Problem: which of 15 crystals that contain phosphorus has a Young's modulus of 120.84 GPa within 3.00 GPa? The Young's modulus is calculated one candidate at a time with PET-OMat-S in UPET 0.3.1. The table lists the formation energy of each candidate as obtained in earlier calculations.

\begin{tabular}{lrr}
\hline
candidate & structure & formation energy (eV/atom) \\
\hline
Al4SbAs2P & Cmmm & -0.153 \\
CaGaCuP2 & I-4m2 & -0.501 \\
AlGa2As2P & Imm2 & -0.413 \\
Ga2AsP & R-3m & -0.019 \\
AlGaInP3 & P6\_3mc & -0.395 \\
Ga6Sb3AsP2 & P31m & -0.199 \\
In4Sb3P & P-43m & -0.113 \\
Tl2CuAgSn4P8 & C2 & 0.014 \\
Al2Ga4As3P3 & Pm & -0.425 \\
GaAlP2 & R3m & -0.524 \\
MgPbAsP & I2\_12\_12\_1 & -0.119 \\
CdPbP2 & I-42d & 0.091 \\
GaIn2AsP2 & Cc & -0.273 \\
Mn2PI & P-6m2 & -0.066 \\
Ni2BiAsP2 & P2\_1 & -0.159 \\
\hline
\end{tabular}

Earlier results for crystals that contain phosphorus show that those with a higher formation energy mostly have a lower Young's modulus. This guides the choice of the next candidate.

The first candidate is In4Sb3P, with a Young's modulus of 52.82 GPa.

The result falls short of the target. The next candidate has a lower formation energy: GaAlP2 (−0.524 eV/atom), giving 121.11 GPa.

The tolerance is met, and this crystal is the one looked for. The search took two runs.